For Ge2SeS (R-3m), the pressure is sought at which the lattice parameter a equals 3.84 Å within 0.01 Å. The search uses PBE as implemented in GPAW 26.7.0. Only the settings 0, 2, 4 and 6 GPa are available for these runs.

The search begins at 0 GPa, where the value is 3.92 Å.
The value so far is too high. Since pressure usually shortens the lattice parameters, the next setting lies on the side this indicates, and 4 GPa gives 3.84 Å.
This is within tolerance of the target, so the search ends here.